Target: mean nearest-neighbour distance of WTe2 (single layer) equal to 2.765 Å, tolerance 0.001 Å. Variable: biaxial strain in its plane. Method: PBE. Program: CP2K 2026.2. Runs are available only at the following settings: -0.8, 0, +0.8 and +1.6 %.

First run: setting 0 %, result 2.754 Å. Because stretching a crystal usually moves its atoms apart, and the value obtained so far is too low, the search moves to +0.8 %. This run gives 2.759 Å. The last two results, joined by a straight line, put the target near +1.76 %. The run is made at +1.6 %, the closest available setting, and gives 2.765 Å. The tolerance is met. No further runs are made.